In this exercise, the biaxial strain in the (110) plane is varied until the density of CsCaCl3 (cubic perovskite) equals 2.89 g/cm³ within 0.01 g/cm³. The values are calculated with PET-MAD-S 1.6+D3(BJ) using UPET 0.3.1. Only the settings -3, -1.5, 0, +1.5 and +3 % may be used for runs. Intermediate values are not accessible.

We begin at 0 %, which yields 2.99 g/cm³. We know from physics that stretching a crystal usually lowers its density. With the present value too high, the appropriate next setting is +1.5 %, and the calculation there gives 2.94 g/cm³. From a linear estimate based on the last two runs, the target should be reached at about +3.0 %. The run at +3 %, the nearest possible setting, gives 2.88 g/cm³. The result is within the tolerance, so the target of 2.89 g/cm³ is met and no further runs are needed.